Aim: the biaxial strain in the (0001) plane that brings the volume per atom of Si2Ge3C (P3m1) to 18.25 Å³, within 0.02 Å³. Method: AM05 in VASP. The protocol allows runs at -1.5, -1, -0.5 and 0 % and at no other settings.

My first calculation is at 0 %, with a result of 18.40 Å³. So far the value is too high. It is known that stretching a crystal usually gives it more volume. I therefore choose -1 % as the next setting and obtain 18.11 Å³. Drawing a straight line through the last two runs puts the target at roughly -0.52 %. I take -0.5 %, the nearest available, and get 18.25 Å³. With this the target is met, and I close the search after three runs.